Which of the crystals of space group C2 had the wanted effective hole mass

The goal was to find, among 12 crystals of space group C2, a crystal with an effective hole mass of 4.864 mₑ, give or take 0.100 mₑ. Candidates were calculated one by one with LDA in CP2K.

Below are the candidates together with their band gap, as found in earlier calculations.

| candidate | band gap (eV) |
|---|---|
| Si2SnO6 | 3.4 |
| Ga4N3F3 | 1.3 |
| Al3Ga2InSb4P2 | 0.3 |
| MgZn2CdO4 | 0.8 |
| AlGa2SbAs2 | 0.6 |
| Al2Ag2Se3S | 1.3 |
| Mg8S3O5 | 1.1 |
| Sc3Ga2InN6 | 1.6 |
| SiO2 | 7.3 |
| GaAg2BSe2S2 | 1.1 |
| Sc4N3F3 | 1.8 |
| Al2Ag2SeS3 | 1.6 |

The choice of candidates drew on a pattern seen earlier in crystals of space group C2: where the band gap was larger, the effective hole mass was mostly larger as well.

The first candidate was Al2Ag2Se3S, with an effective hole mass of 0.410 mₑ. Since the value was below the target, SiO2 was tried next, with a larger band gap of 7.3 eV. The result was 4.797 mₑ. This was the crystal in question, since its value lay within the tolerance of the target.